Calculations with PET-MAD-S 1.6 in UPET are used to find the pressure at which the mean nearest-neighbour distance of ScAl3 (Cu3Au type) matches 2.790 Å, with a tolerance of 0.006 Å. Runs were possible at 0, 4, 8 and 12 GPa only, and the discussion below is confined to these settings.

At 0 GPa, the initial calculation yields a value of 2.898 Å. At 8 GPa, the calculation gives 2.820 Å. This setting was selected because the preceding value was too high and because pressure usually brings the atoms closer together.

A straight line through the last two results reaches the target at about 11.1 GPa. The nearest available setting is 12 GPa, which gives 2.787 Å. With this result, the target of 2.790 Å is met within the tolerance, and the search concludes after three runs.